## Locating a crystal with a chosen formation energy among crystals that contain indium

Our target is a formation energy of −0.456 eV/atom, within 0.030 eV/atom, among 14 crystals that contain indium. Candidates are calculated one at a time with MS2 in VASP.

Each candidate's volume per atom is already available from earlier calculations, and we list these values here.

| candidate | volume per atom (Å³) |
|---|---|
| Al3InP3N (Pmm2) | 18.3 |
| ScInN2 (Pmmn) | 12.0 |
| InAu6Sn (Fm-3m) | 18.0 |
| GaInP2 (P-4m2) | 22.7 |
| Al3InSbP3 (Pmm2) | 23.7 |
| Al2In2PN3 (Pmm2) | 14.9 |
| In3Pd2 (P-3m1) | 19.6 |
| Al3InAsP3 (Pmm2) | 22.2 |
| AlInAsN (R3m) | 17.2 |
| InAlN2 (R3m) | 12.9 |
| In2SbAs (Cm) | 31.4 |
| NbInO4 (P2/c) | 12.1 |
| ScInN2 (R3m) | 15.1 |
| MgInBi (P4/nmm) | 27.7 |

Earlier work on crystals that contain indium shows that their volume per atom and formation energy mostly rise together: a larger volume per atom tends to mean a higher formation energy. This informs our choice.

Calculating NbInO4 first, we find a formation energy of −2.427 eV/atom. Since the value is too low, the next candidate should have a larger volume per atom. We chose In2SbAs, with 31.4 Å³, and found −0.140 eV/atom. Following a straight line through the previous two results, the target lies at a volume per atom of about 28.7 Å³. We therefore take MgInBi, whose volume per atom of 27.7 Å³ is closest among the rest, and obtain −0.104 eV/atom. The result for MgInBi moved away from the target, against the rule of thumb, so the volume per atom is not all that matters here. We continue the search. Being above the target, this calls for a candidate with a smaller volume per atom. Al3InSbP3, at 23.7 Å³, gives −0.440 eV/atom. That result lies within the tolerance, which makes this crystal the one sought. The search took four runs in total.